The search for a specified mean nearest-neighbour distance among crystals of space group P6/mmm

Among 11 crystals of space group P6/mmm, we seek one with a mean nearest-neighbour distance of 2.794 Å (within 0.040 Å). Candidates are calculated singly, with SevenNet-l3i5 in SevenNet, until one meets this.

For each candidate we already know the mean atomic mass, as listed below.

```
candidate	mean atomic mass (u)
LaPt5	185.72
BaP2	66.43
LaPd5	111.83
LaH2F	39.98
LaNi5	72.06
LaIr3Si2	128.62
CrMoB4	31.86
LaZn3Si2	65.20
Na3N	20.74
MnB2	25.52
CrB2	24.54
```

The choice is guided by earlier results for crystals of space group P6/mmm, in which those with a higher mean atomic mass mostly have a larger mean nearest-neighbour distance as well.

Starting with Na3N, we obtain a mean nearest-neighbour distance of 2.483 Å.

That is too low, so the next candidate is a crystal with a higher mean atomic mass: BaP2, whose mean atomic mass is 66.43 u. It gives 2.749 Å.

The last two results, taken on a straight line, point to a mean atomic mass of about 74.16 u. We therefore take LaNi5, whose mean atomic mass of 72.06 u is nearest, and obtain 2.522 Å.

The result for LaNi5 moved away from the target, against the rule of thumb, so mean atomic mass is not all that counts. The search goes on. Since the value falls short of the target, the next candidate should have a higher mean atomic mass. This is LaPd5, at 111.83 u, which yields 2.781 Å.

That matches the target, 2.794 Å, and the search ends here.